Using PBEsol in VASP, runs on WMoSi4 (P2) are made at several values of biaxial strain in the (100) plane until the density comes to 7.995 g/cm³, within 0.009 g/cm³. The accessible settings are limited to 0, +0.5, +1 and +1.5 %, and the answer is therefore confined to these values.

The initial run at +0.5 % returned 8.110 g/cm³. The present result is too high, and because stretching a crystal usually lowers its density, the appropriate side of the range is clear. The next run, at +1.5 %, returned 7.989 g/cm³.

The target is thus met within the tolerance, and the search concludes. Exactly 7.995 g/cm³ would correspond to approximately +1.450 %, by interpolation between the runs.